The task is to find the biaxial strain in the (100) plane at which Si3GeO8 (C2/m) has a volume per atom of 8.33 Å³, to within 0.01 Å³. Calculations with SevenNet-0+D3(BJ), run in SevenNet 0.13.0, are used for this. Only the settings -0.5, 0, +0.5 and +1 % can be computed.

The first run, at 0 %, gives 8.29 Å³. The current value is too low, and stretching a crystal usually gives it more volume. Accordingly, +1 % is chosen next. It gives 8.37 Å³. From a linear estimate based on the last two runs, the target should be reached at roughly +0.50 %. The nearest available setting is +0.5 %, so the next run is made there. It gives 8.33 Å³. Since this value is within the tolerance, no further run is needed. In total, the search took three runs.